Tuning the strain normal to the plane of Al2Pt (antifluorite) by biaxial strain in the (001) plane

We look for the biaxial strain in the (001) plane at which the strain normal to the plane of Al2Pt (antifluorite) reaches 2.6 %, within 0.3 %, using PBE in GPAW 26.7.0. Runs can only be done at -2, -1, +1 and +2 %.

At +2 %, the first result is -2.4 %.

It is known that a crystal that is stretched in a plane usually gets thinner across it. As the current value is too low, the search moves to +1 % and obtains -1.2 %.

The linear estimate from the last two runs is about -2.2 %. At -2 %, the nearest setting available, the result is 2.7 %.

The target of 2.6 % is thus met within the tolerance after three runs.